Calculations with PET-OMat-S in UPET 0.3.1 are used to identify, among 13 crystals that contain nickel, a crystal with an elastic constant C33 of 285.14 GPa, within 6.00 GPa. Candidates are taken one at a time. The table below lists the volume per atom of each candidate as obtained in earlier calculations.

| candidate | structure | volume per atom (Å³) |
|---|---|---|
| MnFeNi3Ir3 | P-4m2 | 12.55 |
| Al2NiCu | R3m | 13.37 |
| In2Ni3Au | P6/mmm | 17.19 |
| Al2Ga2Ni7 | P-6m2 | 12.35 |
| Al2Ni3Cu3 | R-3m | 11.80 |
| Mn4Co3Ni | P4/mmm | 11.82 |
| NiRuSi2 | P4/mmm | 12.01 |
| Ni6MoSi6 | P6/mmm | 11.87 |
| Ni5Te8 | P-3m1 | 21.58 |
| Co4NiRuGe4 | P4/mmm | 12.44 |
| Fe2Co2NiPd | P3m1 | 11.81 |
| CoNi3Si2 | P-3m1 | 10.83 |
| TiTaAl3Ni3 | R3m | 13.75 |

For crystals that contain nickel, a larger volume per atom has in earlier results usually been accompanied by a lower elastic constant C33. The next candidate was selected accordingly. The first candidate is Ni5Te8, with a calculated elastic constant C33 of 71.46 GPa. Since the result is too low, TiTaAl3Ni3 is chosen next for its smaller volume per atom of 13.75 Å³. Its calculated value is 264.22 GPa. A linear estimate based on the two most recent results suggests a volume per atom near 12.90 Å³. Calculated next is MnFeNi3Ir3, the nearest remaining at 12.55 Å³, giving 272.80 GPa. This result is too low, so a crystal with a smaller volume per atom is taken next: NiRuSi2, with 12.01 Å³. It gives 302.29 GPa. The result lies above the target, so Co4NiRuGe4, whose volume per atom is larger at 12.44 Å³, is calculated next. It yields 239.71 GPa. The value falls short of the target. The next candidate therefore has a smaller volume per atom: Al2Ga2Ni7, at 12.35 Å³, which gives 284.68 GPa. Its value lies within the tolerance, and it is thus the crystal sought.